# Screening silicon-doped crystals for a chosen substitution energy

Aim of this series: pick out, from 14 silicon-doped crystals, a crystal with a substitution energy of 1.613 eV within 0.200 eV, calculating one candidate at a time with r2SCAN in the unnamed code.

For each candidate the change in volume per atom had been calculated before. The table gives these values.

| candidate | crystal structure | defect | change in volume (%) |
|---|---|---|---|
| Zn3Al2SnO8 | Cm | Si-doped, cell of 28 atoms | 0.50 |
| ScZnAlO4 | R3m | Si-doped, cell of 28 atoms | 0.47 |
| YScInN3 | I4mm | Si-doped, cell of 30 atoms | 6.54 |
| GaIn3O6 | R3 | Si-doped, cell of 40 atoms | -1.42 |
| ThRu2Ge2 | I4/mmm | Si-doped, cell of 25 atoms | -0.55 |
| AlInBiAs | R3m | Si-doped, cell of 28 atoms | -0.27 |
| NiPdGe | P4/nmm | Si-doped, cell of 24 atoms | -0.84 |
| AlIn2As3 | P3m1 | Si-doped, cell of 48 atoms | -0.20 |
| CdTe | wurtzite | Si-doped, cell of 36 atoms | -1.51 |
| Cr23C6 | Fm-3m | Si-doped, cell of 29 atoms | 3.77 |
| GaIn3BiAs3 | Amm2 | Si-doped, cell of 32 atoms | -0.74 |
| Ca2NCl | R-3m | Si-doped, cell of 28 atoms | 6.34 |
| Mo2C | P-31m | Si-doped, cell of 27 atoms | 3.34 |
| Cu2HgGeS4 | Pmn2_1 | Si-doped, cell of 32 atoms | -0.85 |

The next candidate was chosen using earlier results for silicon-doped crystals, in which a larger change in volume per atom mostly came with a higher substitution energy.

1. Started with Si-doped ThRu2Ge2, which gave -0.655 eV.
2. Below target, so the search went to Si-doped Mo2C, whose change in volume per atom of 3.34 % is larger. Result: 2.735 eV.
3. Since the value was too high, the next candidate needed a smaller change in volume per atom. Si-doped Zn3Al2SnO8, at 0.50 %, was run and gave 2.854 eV.
4. For Si-doped Zn3Al2SnO8, the result moved away from the target, against the expected trend. The change in volume per atom alone did not settle it. The search was continued. Result too high. Moved to a smaller change in volume per atom with Si-doped AlInBiAs (-0.27 %): 1.575 eV.

The run on Si-doped AlInBiAs gave 1.575 eV, which met the target of 1.613 eV. Search complete after four runs.